We look for the biaxial strain in the (001) plane that gives ZrTiPb2O6 (I4mm) an electronic permittivity of 6.924, within 0.010, using PBEsol calculations in VASP 6.6.1. Keep in mind that calculations are possible at -1.5, -0.75, 0, +0.75 and +1.5 % only.

At 0 %, the first run gives 6.872.

With the result below the target and only one run done, the direction is unclear. A run at +0.75 % gives 6.917. The target of 6.924 is now met within the tolerance, and the search is complete.